The target was a mean nearest-neighbour distance of 3.2863 Å for TlI (single layer), with a tolerance of 0.0010 Å, and the setting to find was the biaxial strain in its plane. All runs used r2SCAN in VASP. I was limited to runs at 0, +0.5, +1 and +2 %, so no intermediate settings were tried.

My first run was at 0 %. It gave 3.2928 Å. The result from the first run, made at an end setting, was too high. Because no setting existed past that end, the search could only continue in one direction, and +1 % gave 3.2802 Å. The last two runs, joined by a straight line, pointed to about +0.52 %. The closest setting I could use was +0.5 %, and it gave 3.2860 Å. That matched the target of 3.2863 Å within the tolerance, so I stopped.